Tuning the density of ThGa (Pnma) by strain along [001] under uniaxial stress

The question for ThGa (Pnma) is which strain along [001] under uniaxial stress puts its density at 10.218 g/cm³, allowing 0.007 g/cm³ either way. We find out with PBEsol calculations in the unnamed code. Calculations were possible only at -1.5, -0.75, 0, +0.75 and +1.5 %.

The first run, at 0 %, gives 10.151 g/cm³. The value so far is too low. Since stretching a crystal usually lowers its density, the next setting should lie on the side that corrects this, so we try −1.5 %, which gives 10.217 g/cm³. This run, at −1.5 %, gives 10.217 g/cm³ and meets the target, so we stop after two runs.